At which strain along [010] under uniaxial stress does the volume per atom of NaSi2N3 (Cmc2_1) come to 10.545 Å³, within 0.007 Å³? Calculations with PET-OMAD-S in UPET 0.3.1 answer this. The set of permitted settings is -2.4, -1.6, -0.8 and 0 %. Runs outside this set are not possible.

The search starts at -2.4 %, which gives 10.501 Å³. Status: too low. Because stretching a crystal usually gives it more volume, the search moves to -0.8 %, which yields 10.591 Å³.

Drawing a straight line through the last two points puts the target near -1.62 %. The run at -1.6 %, the closest available setting, gives 10.546 Å³. This satisfies the tolerance, so no further runs are needed. Total: three runs.